Arsenic-doped crystals that contain sulfur with a prescribed substitution energy

Problem: which of 11 arsenic-doped crystals that contain sulfur has a substitution energy of 1.585 eV, within 0.060 eV? The substitution energy is calculated with PET-OMat-S+D3(BJ) in UPET 0.3.1, one candidate at a time. The following table lists the change in volume per atom of each candidate, known from earlier calculations.

```json
[
  {"candidate": "In2SeS", "crystal structure": "Pm", "defect": "As-doped, cell of 32 atoms", "change in volume (%)": 0.574},
  {"candidate": "Zn3Cd2SeS4", "crystal structure": "R3m", "defect": "As-doped, cell of 30 atoms", "change in volume (%)": 1.259},
  {"candidate": "WMo2Se3S3", "crystal structure": "Cm", "defect": "As-doped, cell of 27 atoms", "change in volume (%)": -0.586},
  {"candidate": "ZrHfSe2S2", "crystal structure": "P-3m1", "defect": "As-doped, cell of 24 atoms", "change in volume (%)": -0.244},
  {"candidate": "WMoSeS3", "crystal structure": "P3m1", "defect": "As-doped, cell of 36 atoms", "change in volume (%)": -0.338},
  {"candidate": "MgCd2S3", "crystal structure": "P3m1", "defect": "As-doped, cell of 24 atoms", "change in volume (%)": 1.694},
  {"candidate": "MoS2", "crystal structure": "P6_3/mmc", "defect": "As-doped, cell of 24 atoms", "change in volume (%)": -0.204},
  {"candidate": "WMo3Se3S5", "crystal structure": "Pm", "defect": "As-doped, cell of 24 atoms", "change in volume (%)": -0.778},
  {"candidate": "Ga2In2Se3S", "crystal structure": "P3m1", "defect": "As-doped, cell of 32 atoms", "change in volume (%)": 0.013},
  {"candidate": "TiSnS4", "crystal structure": "P-3m1", "defect": "As-doped, −1.2% biaxial strain in the (0001) plane, cell of 24 atoms", "change in volume (%)": -1.359},
  {"candidate": "Mo2TeS3", "crystal structure": "P3m1", "defect": "As-doped, cell of 24 atoms", "change in volume (%)": -1.376}
]
```

For arsenic-doped crystals that contain sulfur, earlier results indicate that the substitution energy is mostly higher where the change in volume per atom is larger. The choice of candidates follows this trend.

We start with As-doped MgCd2S3. The result is 3.173 eV.

The last result is too high, so the next candidate has a smaller change in volume per atom: As-doped Ga2In2Se3S, with 0.013 %. It gives 1.216 eV.

A line through the last two points meets the target at a change in volume per atom of about 0.330 %. As-doped In2SeS, with 0.574 %, lies closest and yields 1.591 eV.

This crystal meets the target 1.585 eV within the tolerance, so it is the one sought. The search ends after three runs.